### Required biaxial strain in the (0001) plane for a given mean nearest-neighbour distance of La2ScAlO6 (R-3)

For La2ScAlO6 (R-3) I looked for the biaxial strain in the (0001) plane that gives a mean nearest-neighbour distance of 2.0059 Å, accepting a deviation of up to 0.0020 Å. The calculations were done with PBEsol in VASP 6.6.1. Only the following settings can be run: -1.6, -0.8, 0, +0.8 and +1.6 %.

A first calculation at +1.6 % yields 2.0430 Å. The value so far is too high. Since stretching a crystal usually moves its atoms apart, I moved to +0.8 %, which gave 2.0334 Å. The straight line through the last two results meets the target at about -1.49 %. At -1.6 %, the closest setting, the result is 2.0062 Å. That meets the target within tolerance. I ended the search after three runs.